Target: a formation energy of −0.7571 eV/atom, within 0.0500 eV/atom. Candidates: 12 crystals of four elements. Each is calculated in turn with LDA in CP2K 2026.2. The table below gives the volume per atom of every candidate. These values come from earlier calculations.

| candidate | structure | volume per atom (Å³) |
|---|---|---|
| Zn2AlAgO4 | I-42m | 11.7 |
| Al3InBAs5 | R3m | 21.5 |
| CdPb2Te2S | P-3m1 | 27.6 |
| Cd4SnTe2S3 | I4mm | 23.3 |
| Sc2AlIn2N5 | R3m | 10.9 |
| MgNiPI | Pmm2 | 23.5 |
| Mo4Te4Se3S | P3m1 | 21.8 |
| Al8Te3Se3S2 | P3m1 | 25.4 |
| Mg4SbNCl2 | I-4m2 | 19.2 |
| Pb4TeSeS2 | P3m1 | 34.1 |
| Zr4SeC2S | P-3m1 | 15.2 |
| Al3Ga2Sb3As2 | R3m | 25.8 |

Trend for crystals of four elements: larger volume per atom, mostly higher formation energy. Used to guide the search.

The search starts with Al3InBAs5. The result is −0.1736 eV/atom.

This is too high. The next candidate is Zr4SeC2S, whose volume per atom is smaller, at 15.2 Å³. It gives −1.4759 eV/atom.

A straight line through the last two points meets the target near a volume per atom of 18.7 Å³. Among those left, Mg4SbNCl2 is nearest with 19.2 Å³. Its result is −0.9271 eV/atom.

No match found. Going by the results so far and the search rule, the wanted crystal should have a volume per atom from 19.2 Å³ to 21.5 Å³. No untried candidate has a volume per atom in this range. The closest result was −0.9271 eV/atom, for Mg4SbNCl2.